### Searching crystals of space group P-6m2 for the desired mean nearest-neighbour distance

Which of 15 crystals of space group P-6m2 has a mean nearest-neighbour distance of 2.74 Å, within 0.04 Å? The candidates were calculated one at a time with PBE in VASP to answer this.

The following table gives the known mean atomic mass of each candidate.

```
candidate,mean atomic mass (u)
K3ICl2,52.52
Ti6AlSiC4,32.53
Be3InBi2P,84.40
WMo7N8,60.47
AlBN2,16.45
AlInCu2Au2,110.47
CoCu,61.24
MgSnO2,43.75
La4Bi2O3,113.51
In3Pd8Sb,109.80
Ti4ZnPbC2,61.01
VWSb2,119.58
HfMo2N3,68.74
Ba3BiP,130.39
KHfAsCl2,72.68
```

Earlier results for crystals of space group P-6m2 show that those with a higher mean atomic mass mostly have a larger mean nearest-neighbour distance, and this guided the choice of candidates.

The search begins with Ti4ZnPbC2, which gives a mean nearest-neighbour distance of 2.34 Å. The value is too low, which points to a crystal with a higher mean atomic mass, and Be3InBi2P, whose mean atomic mass is 84.40 u, yields 2.47 Å. As the result falls short of the target, In3Pd8Sb, with a higher mean atomic mass of 109.80 u, is calculated next and gives 2.71 Å. This is the crystal the search was looking for, so no further candidates were examined.